Question: at which biaxial strain in the (100) plane does the maximum zone-centre phonon frequency without LO shift of W2MoSi6 (C222) reach 410.6 cm⁻¹, within 0.8 cm⁻¹? Answered with PET-OMAD-S calculations in UPET 0.3.1. Runs are limited to 0, +0.5, +1 and +1.5 %.

At +1 % the calculation gives 398.8 cm⁻¹. Too low. One run does not show which way to go, so a second run is made at 0 %: 410.4 cm⁻¹. That lies close enough to the target of 410.6 cm⁻¹, and the search stops here after two runs.